A step-by-step screen of crystals that contain aluminium for a wanted minimum direct gap

Here we search among 9 crystals that contain aluminium for a crystal with a minimum direct gap of 5.138 eV, give or take 0.200 eV. Each candidate is calculated separately with HSE06 in VASP. Before these calculations, the crystal structures had already been relaxed with a different method, PBEsol.

We already know the mean atomic mass for all candidates, and it is listed below.

| candidate | structure | mean atomic mass (u) |
|---|---|---|
| AlGaIn2Sb4 | Pmm2 | 101.67 |
| AlGaAsP | Pmm2 | 50.65 |
| AlInCu2O4 | C2/m | 41.61 |
| Al2Ga3Sb5 | R3m | 87.19 |
| NbAlF8 | Amm2 | 27.19 |
| Al2Ga3InN6 | P3m1 | 38.50 |
| ScAl4GaN6 | Cm | 25.55 |
| RbAlO2 | Fd-3m | 36.11 |
| AlInSbP | Pmm2 | 73.63 |

We can let earlier results guide the search. Among crystals that contain aluminium, those with a higher mean atomic mass have mostly shown a smaller minimum direct gap.

A first calculation for Al2Ga3Sb5 gives 1.066 eV. The result is too low. Following our rule, we turn to RbAlO2, which has a lower mean atomic mass of 36.11 u, and obtain 5.077 eV. This crystal therefore meets the target of 5.138 eV within the tolerance, and the search stops after two runs.